Calculations with PET-MAD-S 1.6, performed in UPET, are used to determine the pressure at which RbScTi2O6 (I-42m) attains a density of 4.771 g/cm³, within 0.010 g/cm³. The admissible settings for a run are limited to 0, 2.5, 5 and 10 GPa.

The initial run is made at 0 GPa and gives 4.738 g/cm³. At this stage the result was too low. It is known that pressure raises the density. Accordingly, the search moved to 2.5 GPa, where the calculated value was 4.800 g/cm³. No available setting met the tolerance. The target of 4.771 g/cm³ lies between the results for the neighbouring settings 0 GPa and 2.5 GPa, but neither falls within the tolerance. The closer of the two is 2.5 GPa, with 4.800 g/cm³. Linear interpolation between the two results places the target at about 1.3 GPa.